Which of 9 crystals of space group P-3m1 has a density of states at the Fermi level of 0.20 states/eV per atom, within 0.02 states/eV per atom? The density of states at the Fermi level is calculated for one candidate at a time. The calculations use PBEsol in Quantum ESPRESSO. Earlier calculations give the volume per atom of each candidate. The table lists them.

| candidate | volume per atom (Å³) |
|---|---|
| TiNbPb2Se6 | 23.9 |
| Hf4Al2CO | 15.7 |
| Zr4Al2CO | 16.4 |
| Ti4Al2CN | 13.2 |
| YAl2Si2 | 19.6 |
| Ca2TiNbSe6 | 23.3 |
| Sr2TiNbSe6 | 24.0 |
| Ti4Al2PC | 14.9 |
| V4Al2CO | 11.4 |

The choice is guided by earlier results. In crystals of space group P-3m1, the volume per atom and the density of states at the Fermi level mostly move in opposite directions. A larger volume per atom points to a lower density of states at the Fermi level.

1. Hf4Al2CO is calculated first. The result is 0.42 states/eV per atom.
2. That is too high. So the next crystal should have a larger volume per atom. The choice is TiNbPb2Se6, with a volume per atom of 23.9 Å³. It gives 0.21 states/eV per atom.

The search ends here. This crystal is the one sought.